We searched for the biaxial strain in the (0001) plane that brings the volume per atom of Si5Sn (P3m1) to 21.4 Å³ within 0.1 Å³, using PBEsol in VASP. The possible settings are -2.4, -1.2, 0, +1.2 and +2.4 %, and no others.

A first calculation at 0 % yields 22.2 Å³. The value so far is too high. Since stretching a crystal usually gives it more volume, the next setting is -1.2 %, which gives 21.8 Å³. A linear estimate from the last two runs puts the target at about -2.4 %, so we run the closest setting, -2.4 %, and get 21.4 Å³. The target, 21.4 Å³, is met within tolerance, and the search ends.

The runs described above, in sequence:

```
strain (%)	volume per atom (Å³)
0	22.2
-1.2	21.8
-2.4	21.4
```